Among 12 crystals that contain potassium, I searched for the one whose electronic permittivity is 4.911, with a tolerance of 0.100. I calculated the electronic permittivity for each candidate in turn using r2SCAN+D3(BJ)-ATM in the unnamed code.

Earlier calculations give the minimum direct gap for every candidate. I list them below.

| candidate | minimum direct gap (eV) |
|---|---|
| K3TaO8 (I-42m) | 4.15 |
| KBrO3 (R3m) | 4.12 |
| KTaO3 (cubic perovskite) | 3.28 |
| CsKNb2O6 (R3m) | 3.20 |
| KMgF3 (cubic perovskite) | 8.69 |
| KLiNb2O6 (R3m) | 3.01 |
| KF (rock salt) | 6.99 |
| RbKNb2O6 (R3m) | 2.84 |
| K5CuSb2 (R-3m) | 1.53 |
| K2Al2Sb2O7 (P-3m1) | 4.03 |
| K2TaNbO6 (Fm-3m) | 2.26 |
| KLaZnH6 (P3m1) | 2.07 |

Among crystals that contain potassium, a larger minimum direct gap mostly goes with a lower electronic permittivity, according to earlier results. This helped me decide which candidate to try. The first candidate I calculated was KLaZnH6, and its electronic permittivity came out as 5.954. Because the result was too high, I looked for a larger minimum direct gap and chose KTaO3 at 3.28 eV. I got 4.901. That meets the target of 4.911 within the tolerance, so this is the crystal I wanted, found after two runs.